**Finding the thickness of a film with (11-20) faces that gives CdTe (wurtzite) its wanted minimum direct gap**

The task: find the thickness of a film with (11-20) faces that gives CdTe (wurtzite) a minimum direct gap of 2.2 eV, within 0.1 eV. We use PBE+D3(BJ) in Quantum ESPRESSO 7.5. Before these calculations, the crystal structures were relaxed with PBE. The available runs use 4.7, 7, 9.3 and 11.6 Å, and nothing lies in between.

At 9.3 Å, the first calculation yields 1.6 eV.

Too low, and with only one run we cannot yet choose a direction. At 11.6 Å, the second run yields 1.4 eV.

This moves away from the target. We therefore turn to the other side and try 7 Å, which yields 1.8 eV.

The direction is right, the step too small. At 4.7 Å, further along, we obtain 2.2 eV.

This meets the target of 2.2 eV within the tolerance, after four runs in total.